### Screening crystals that contain indium by band gap

The aim is to find, among 13 crystals that contain indium, one whose band gap is 2.88 eV within 0.08 eV. Candidates are done one at a time, with PBE in GPAW. The structures were not relaxed with the method used here. They were relaxed with PBEsol first. The candidates and their known mean atomic mass are as follows:

| candidate | structure | mean atomic mass (u) |
|---|---|---|
| Zn2Al3InO8 | R-3m | 32 |
| Al5InSb2As4 | Pmm2 | 66 |
| InB5As6 | Pm | 52 |
| Al3InN4 | C2/m | 31 |
| ScGaIn2Sb4 | P3m1 | 104 |
| Ga3In3Sb2P4 | P3m1 | 77 |
| In3SbP2 | C222 | 88 |
| In3ClO4 | P4/mmm | 55 |
| Al6Ga4In2As3P9 | P1 | 49 |
| In3AsP2 | Cc | 80 |
| Al2GaIn3N6 | Cm | 46 |
| In2B2AsP3 | Pm | 52 |
| Sc2InN3 | I4/mmm | 41 |

For crystals that contain indium, earlier results link mean atomic mass and band gap. A higher mean atomic mass usually comes with a smaller band gap. The next candidate is chosen on this basis.

1. The first candidate is In2B2AsP3. Its band gap comes out at 0.00 eV.
2. Since this falls short of the target, the search moves to a lower mean atomic mass. Zn2Al3InO8 has 32 u and gives 2.84 eV.

This crystal matches the target. The search ends after two runs.